**Data on TaNbCo6 (P4/mmm): density versus strain along [100] under uniaxial stress**

The aim here is to find the strain along [100] under uniaxial stress at which the density of TaNbCo6 (P4/mmm) reaches 10.65 g/cm³ within 0.01 g/cm³, using MACE-MPA-0 calculations in MACE. Runs are available at -2, -1, 0, +1 and +2 % and at no other settings, which means the setting in question can only be one of these.

At -1 %, the first value obtained is 10.72 g/cm³. It is known that stretching a crystal usually lowers its density. With the current value too high, this pointed the search toward 0 %, and the run there gave 10.69 g/cm³. From a straight line through the last two runs, the target should be reached at about +1.3 %. The next run is therefore made at +1 %, the nearest setting available, and gives 10.66 g/cm³. Since the value is within the tolerance, the search ends at this run, having used three runs in total.

Taken together, the runs described above are summarized below in the order of their execution.

\begin{tabular}{lr}
\hline
strain (\%) & density (g/cm³) \\
\hline
-1 & 10.72 \\
0 & 10.69 \\
1 & 10.66 \\
\hline
\end{tabular}